We want to find, among 11 crystals of space group Cm, a crystal with a minimum direct gap of 0.912 eV, allowing 0.050 eV either way. The minimum direct gap is calculated for one candidate after another with LDA in GPAW 26.7.0. Before these calculations, the crystal structures had been relaxed with a different method, PBE+D3(BJ). Before starting, it helps to list what we already know: the mean atomic mass of every candidate.

| candidate | mean atomic mass (u) |
|---|---|
| MgCdBr2Cl2 | 61 |
| In6Se5S | 93 |
| AsPTeSe2 | 78 |
| WMoTe4 | 132 |
| Mo2SeS3 | 61 |
| Ga6Se5S | 70 |
| W2MoS6 | 73 |
| Hf4Se3S5 | 93 |
| Bi4Te3S3 | 131 |
| Ta2PdBr3N3 | 83 |
| Al6Se5S | 49 |

When we look at earlier results for crystals of space group Cm, a higher mean atomic mass tends to go with a smaller minimum direct gap. That gives us a sensible way to choose.

We start with MgCdBr2Cl2. The calculation gives 3.232 eV. To bring the value down toward the target, we try WMoTe4, with a higher mean atomic mass of 132 u. The result is 0.941 eV. We are now close enough to the target of 0.912 eV, and this crystal is the one we wanted.